### Which of the crystals of three elements has the required volume per atom

Target: a volume per atom of 25.77 Å³, within 0.80 Å³. Candidates: 10 crystals of three elements. Method: revPBE in VASP, one crystal per run. Each candidate's mean atomic mass is known beforehand and appears in the table below.

\begin{tabular}{lrr}
\hline
candidate & structure & mean atomic mass (u) \\
\hline
HfSiO4 & I4\_1/amd & 45.1 \\
Li2RuN2 & P-3m1 & 28.6 \\
KTaO3 & cubic perovskite & 53.6 \\
Zr3TiN4 & P4/mmm & 47.2 \\
Ca3AsP & Pm-3m & 45.2 \\
BaNi2P2 & I4/mmm & 63.3 \\
CaCuBr & P4/nmm & 61.2 \\
LuNiC2 & Amm2 & 64.4 \\
BaTiO3 & P4mm & 46.6 \\
CsSnI3 & R3m & 126.5 \\
\hline
\end{tabular}

We rely on a trend seen earlier for crystals of three elements: where the mean atomic mass is higher, the volume per atom is mostly larger as well. This helps decide which candidate comes next.

The calculation for CaCuBr, our first candidate, returns 27.56 Å³. Since the value is too high, the next choice is Zr3TiN4, whose mean atomic mass of 47.2 u is lower. It yields 11.74 Å³. The result falls short, so we pick KTaO3, with a higher mean atomic mass of 53.6 u. Its result is 13.29 Å³. Where this leaves us: the wanted crystal should have a mean atomic mass no lower than 53.6 u and no higher than 61.2 u. No candidate left untried meets that condition, so the search is closed after three runs. The best result was 27.56 Å³, obtained for CaCuBr.